Which of these 9 sheets that contain tellurium has an energy above the bulk of 0.275 J/m², within 0.003 J/m²? We calculate the energy above the bulk for one candidate at a time, using PBE+D3 in CP2K 2026.2. From earlier calculations we already know the mean nearest-neighbour distance of each candidate. Here they are:

```
candidate           form  mean nearest-neighbour distance (Å)
GaTe        single layer                                 2.58
Sb4Te3Se2S  single layer                                 2.92
Bi3SbTe6    single layer                                 3.09
GaInTeSe        2 layers                                 2.65
Sb2Te3          2 layers                                 3.05
In2TeSe         2 layers                                 2.77
BiSbTe3         2 layers                                 3.08
BiSbTe2Se       2 layers                                 3.02
Bi2Te3          2 layers                                 3.13
```

Here is a helpful pattern from earlier results: among sheets that contain tellurium, the mean nearest-neighbour distance and the energy above the bulk mostly rise together. So we let the mean nearest-neighbour distance guide our choice.

We start with BiSbTe3. Its energy above the bulk comes out as 0.338 J/m². The value is above the target. We move to a smaller mean nearest-neighbour distance and pick In2TeSe, with 2.77 Å, which gives 0.301 J/m². That is too high, so next we try a crystal with a smaller mean nearest-neighbour distance: GaInTeSe, whose mean nearest-neighbour distance is 2.65 Å. It gives 0.312 J/m². This time the rule of thumb did not work: the result for GaInTeSe moved away from the target. Other things besides the mean nearest-neighbour distance matter, and the search goes on. Since the result is too high, the next candidate should have a smaller mean nearest-neighbour distance. We take GaTe (2.58 Å) and get 0.274 J/m². So this is the crystal we were looking for, and the search stops here after four runs.